We want to know at which strain along [001] under uniaxial stress the density of K2MgHfO4 (C2/m) comes to 5.416 g/cm³, allowing 0.006 g/cm³ either way. PBEsol calculations in VASP will tell us. The settings you can choose from are -2, -1, 0, +1 and +2 %, and nothing in between can be run.

The first run, at 0 %, gives 5.358 g/cm³.

At this point the result is too low, and stretching a crystal usually lowers its density. The search therefore continues with -2 %, which yields 5.420 g/cm³.

This lies within the tolerance of the target, so no further runs are needed.